A maximum atomic spin moment of 1.685 μB, to within 0.050 μB, is the aim of a search among 12 films with (001) faces that contain copper. Candidates are calculated one at a time with PBEsol in the unnamed plane-wave code.

The mean nearest-neighbour distance of each candidate is known from earlier calculations and is listed below.

```
candidate         crystal structure                     film  mean nearest-neighbour distance (Å)
Co2Cu(001)                     P2/m                   12.1 Å                                 2.40
Ba2CuP2S2O6(001)                  –   13 Å, S at the surface                                 1.82
CoCu(001)                      P2/m                   12.1 Å                                 2.41
CoCu3(001)                     C2/c                    3.5 Å                                 2.36
FeNi2Cu(001)                      –   9 Å, Cu at the surface                                 2.45
Zn2CuAs2O8(001)                 P-1                   12.6 Å                                 1.75
CuWO4(001)                     P2/c                    7.5 Å                                 1.82
LiCu2F5(001)                   Cmcm                    9.7 Å                                 1.88
AlInCo4Cu2(001)                   –   8 Å, In at the surface                                 2.43
TiAlCo4Cu2(001)                   –   8 Å, Ti at the surface                                 2.39
Ni4Cu2Pt3(001)                    –  12 Å, Cu at the surface                                 2.53
Co2Ni2CuPt(001)                   –  10 Å, Cu at the surface                                 2.48
```

Earlier results for films with (001) faces that contain copper show that a larger mean nearest-neighbour distance mostly goes with a larger maximum atomic spin moment. This is used to guide the choice.

As the first candidate, Co2Cu(001) is calculated, and its maximum atomic spin moment comes out as 1.750 μB. Too high a value is obtained, so the search moves to a smaller mean nearest-neighbour distance. For CoCu3(001), with 2.36 Å, the result is 1.722 μB. The crystal sought is thus found after two runs.